Among 10 crystals of space group P-31m, one with an effective hole mass of 0.411 mₑ, within 0.020 mₑ, is sought. Calculations with r2SCAN+D3(BJ) in VASP are run one candidate at a time. The band gap of every candidate is known from earlier calculations. We list them below.

| candidate | band gap (eV) |
|---|---|
| Zr2PtS6 | 1.5 |
| ZrPt2S6 | 1.2 |
| ScSiTe3 | 0.8 |
| SiBiTe3 | 1.0 |
| HfPt2S6 | 1.3 |
| GeBiTe3 | 0.5 |
| AlSnTe3 | 0.8 |
| GeSn2Se6 | 0.6 |
| Zr2HfS6 | 1.2 |
| InSiTe3 | 0.7 |

Among crystals of space group P-31m, a larger band gap mostly goes with a larger effective hole mass. This follows from earlier results and guides the search.

For SiBiTe3, the first candidate, the calculated effective hole mass is 0.662 mₑ. The value exceeds the target. InSiTe3, whose band gap is smaller at 0.7 eV, is calculated next. It gives 0.398 mₑ. This crystal meets the target. The search took two runs.